Sought is the crystal among 13 crystals of space group F-43m with a maximum atomic spin moment of 1.9 μB, within 0.1 μB. The maximum atomic spin moment is calculated one candidate at a time with AM05 in VASP.

From previous calculations, the density of states near the Fermi level is available for each candidate. These values are given below.

```json
[
  {"candidate": "GaFe2Co", "DOS within 0.2 eV of the Fermi level (states/eV per atom)": 0.780},
  {"candidate": "CoNi2Cu", "DOS within 0.2 eV of the Fermi level (states/eV per atom)": 1.121},
  {"candidate": "Fe2CoSn", "DOS within 0.2 eV of the Fermi level (states/eV per atom)": 0.689},
  {"candidate": "Fe2CoGe", "DOS within 0.2 eV of the Fermi level (states/eV per atom)": 0.511},
  {"candidate": "Fe2CoSi", "DOS within 0.2 eV of the Fermi level (states/eV per atom)": 0.447},
  {"candidate": "MnCoNi2", "DOS within 0.2 eV of the Fermi level (states/eV per atom)": 1.607},
  {"candidate": "MnCoAgGe", "DOS within 0.2 eV of the Fermi level (states/eV per atom)": 0.815},
  {"candidate": "MnAgPtGe", "DOS within 0.2 eV of the Fermi level (states/eV per atom)": 0.359},
  {"candidate": "Fe2CoPb", "DOS within 0.2 eV of the Fermi level (states/eV per atom)": 0.814},
  {"candidate": "MnAlNiSn", "DOS within 0.2 eV of the Fermi level (states/eV per atom)": 0.752},
  {"candidate": "MnInNiSn", "DOS within 0.2 eV of the Fermi level (states/eV per atom)": 0.510},
  {"candidate": "MnNiAgGe", "DOS within 0.2 eV of the Fermi level (states/eV per atom)": 0.457},
  {"candidate": "CoNi2Ru", "DOS within 0.2 eV of the Fermi level (states/eV per atom)": 1.756}
]
```

Earlier results for crystals of space group F-43m show that those with a higher density of states near the Fermi level mostly have a smaller maximum atomic spin moment. This is used to guide the choice of candidates.

MnNiAgGe is calculated first, giving 3.6 μB. The result is too high. MnCoNi2, whose density of states near the Fermi level is higher at 1.607 states/eV per atom, follows and gives 2.9 μB. This is too high, so a crystal with a higher density of states near the Fermi level is taken next: CoNi2Ru, with 1.756 states/eV per atom. It gives 1.6 μB. The search was ended without a match. From the results obtained and the rule applied in the search, the wanted crystal is expected to have a density of states near the Fermi level between 1.607 states/eV per atom and 1.756 states/eV per atom, but none of the untried candidates falls in this range. The closest value was found for CoNi2Ru, at 1.6 μB.